### Identifying a crystal with a given maximum zone-centre phonon frequency without LO shift among crystals of space group R3m

We search 9 crystals of space group R3m for one with a maximum zone-centre phonon frequency without LO shift of 633.70 cm⁻¹ to within 10.00 cm⁻¹. Candidates are calculated one after another using PBEsol in the unnamed code.

The bulk modulus of each candidate is known from earlier calculations and is listed in the following table.

| candidate | bulk modulus (GPa) |
|---|---|
| In5SbAsP3 | 57.7 |
| Al3GaInSb5 | 50.7 |
| MgZn4O5 | 139.4 |
| Ga4CdBi4S | 43.6 |
| Mg2Hg2TeSe3 | 45.3 |
| ZrHf2N4 | 223.7 |
| Mg2Cd2TeSe3 | 46.0 |
| GaInSbN | 71.4 |
| Ga5AsP3N | 87.9 |

In crystals of space group R3m, as earlier results show, those with a higher bulk modulus mostly also have a higher maximum zone-centre phonon frequency without LO shift. The search is directed accordingly.

We start with Mg2Hg2TeSe3, which gives 301.60 cm⁻¹. With the result below the target, we continue with MgZn4O5, whose bulk modulus is higher at 139.4 GPa. It gives 600.81 cm⁻¹. Because this is too low, the search moves to ZrHf2N4, a crystal with a higher bulk modulus of 223.7 GPa. Its result is 795.45 cm⁻¹. The search ends here without a match for the target of 633.70 cm⁻¹. The results obtained so far, read alongside the guiding rule, indicate that the wanted crystal should have a bulk modulus between 139.4 GPa and 223.7 GPa. No candidate that remains untried has a bulk modulus in this interval. Of the crystals computed, MgZn4O5 came closest, with a value of 600.81 cm⁻¹.